This section follows a search for the share of P replaced by As at which the volume per atom of Al2B3P5 (Cm) equals 16.46 Å³ within 0.10 Å³, using PBEsol in GPAW. The calculations can only be run at the following settings: 0, 40, 60, 80 and 100 %.

The search begins at 60 %, where the value is 15.96 Å³. That is too low, and a single run does not show which way to move, so a second run follows at 80 %. It gives 16.49 Å³.

This is within the tolerance of the target, so the search ends here. Between the runs, an interpolation places the exact value of 16.46 Å³ at about 78.9 %.